# MnCo2Si (Heusler): the pressure that gives a wanted mean nearest-neighbour distance

Using GPAW 26.7.0 and PBE, we sought the pressure at which the mean nearest-neighbour distance of MnCo2Si (Heusler) comes to 2.426 Å, with a tolerance of 0.001 Å. Runs are available only at 0, 2.5, 5 and 7.5 GPa.

First result: 2.443 Å, at 0 GPa. The current value is too high. Pressure usually brings the atoms closer together, so 2.5 GPa is the next choice, and it gives 2.434 Å. A straight line through the last two runs reaches the target near 4.7 GPa. The nearest available setting, 5 GPa, gives 2.425 Å. That matches 2.426 Å within tolerance, so the search stops here, after three runs.

The full sequence of runs is given below.

| pressure (GPa) | mean nearest-neighbour distance (Å) |
|---|---|
| 0 | 2.443 |
| 2.5 | 2.434 |
| 5 | 2.425 |